# Matching a target mean nearest-neighbour distance among crystals of space group P4mm

Which of 13 crystals of space group P4mm has a mean nearest-neighbour distance of 2.493 Å, within 0.030 Å? The mean nearest-neighbour distance is calculated with MACE-MPA-0 in MACE, one candidate at a time. The table below gives the known mean atomic mass of each candidate.

| candidate | mean atomic mass (u) |
|---|---|
| KLaHfSnO6 | 57.12 |
| MgZnO2 | 30.42 |
| TiTaW2 | 149.12 |
| ScTi3Al12 | 32.02 |
| Au3Pt3Mo2 | 171.01 |
| Ta3W3N4 | 115.04 |
| Mn2Fe3Ni4Pd | 61.86 |
| Pt2SiGe | 122.72 |
| Zn2CdSnO4 | 53.23 |
| NaRu2BiO6 | 53.01 |
| ScAlGa2N4 | 33.43 |
| FeCu3Sb2 | 81.67 |
| CaHfPb2O6 | 72.90 |

Earlier results for crystals of space group P4mm show that those with a higher mean atomic mass mostly have a larger mean nearest-neighbour distance. This guides the choice of the next candidate. We start with Au3Pt3Mo2. Its mean nearest-neighbour distance comes out as 2.808 Å. Since the value lies above the target, we take Ta3W3N4, whose mean atomic mass is lower at 115.04 u. Its result is 2.176 Å. Through the last two results a straight line suggests a mean atomic mass near 143.11 u. TiTaW2, at 149.12 u, is the nearest of the remaining candidates and gives 2.762 Å. A straight line through the last two results puts the target at a mean atomic mass of about 133.48 u. Of the crystals left, Pt2SiGe comes nearest, at 122.72 u, and gives 2.477 Å. This crystal is the one that was looked for, so the search stops here.